## Searching crystals of space group Pmmm that contain platinum for a target net spin moment per atom

The aim is to find, among 13 crystals of space group Pmmm that contain platinum, one with a net spin moment per atom of 1.28 μB (tolerance 0.04 μB). Candidates are calculated one by one using PBEsol in Quantum ESPRESSO. The candidates and their densities of states near the Fermi level, as obtained in earlier calculations, are as follows:

| candidate | DOS within 0.2 eV of the Fermi level (states/eV per atom) |
|---|---|
| Fe2Co3Ni2Pt | 0.762 |
| MnFe3Pd2Pt2 | 1.086 |
| Fe2CoNi2Pt3 | 0.607 |
| Fe2Ni2PdPt3 | 0.818 |
| Fe2Ni4PdPt | 0.757 |
| NiPtRhRu | 1.657 |
| CoNiCuPt | 1.366 |
| MnNi5PdPt | 1.440 |
| Mn2Ni3Pt3 | 0.954 |
| AlCo2Pt | 1.174 |
| Fe3Co3Pt2 | 0.983 |
| Mn2Ni5Pt | 1.050 |
| Fe2CoNi4Pt | 0.615 |

Earlier work on crystals of space group Pmmm that contain platinum suggests that their densities of states near the Fermi level and net spin moments per atom mostly move in opposite directions, a higher density of states near the Fermi level going with a smaller net spin moment per atom. That guided the selection here. The first candidate is NiPtRhRu, with a net spin moment per atom of 0.19 μB. As the result falls short of the target, the next candidate has a lower density of states near the Fermi level. Fe2Ni2PdPt3 (0.818 states/eV per atom) yields 1.19 μB. Taking the last two results as points on a straight line places the target at a density of states near the Fermi level near 0.742 states/eV per atom. With 0.757 states/eV per atom, Fe2Ni4PdPt is the nearest remaining candidate. It gives 1.18 μB. The result for Fe2Ni4PdPt moved away from the target, against the rule of thumb, so density of states near the Fermi level does not decide the matter on its own. The search continues. With the result too low, the next choice is Fe2CoNi4Pt, which has a lower density of states near the Fermi level (0.615 states/eV per atom). The calculation gives 1.30 μB. This crystal meets the target within the tolerance, and the search finished after four runs.